For Sn2TeS3 (R-3m), the strain along [11-20] under uniaxial stress is varied until the uniaxial stress comes to 0.82 GPa within 0.09 GPa. Runs use the unnamed code with PBEsol. The available settings are -2, -1, +1 and +2 %. Runs at other settings are not possible.

At +1 %, the first calculation gives 0.42 GPa. With the value too low, the search moves toward +2 % because more stretching needs more tensile stress. That run gives 0.84 GPa. The result lies within the tolerance of the target, and the search stops after two runs. Interpolation between the runs puts an exact 0.82 GPa at about +1.95 %.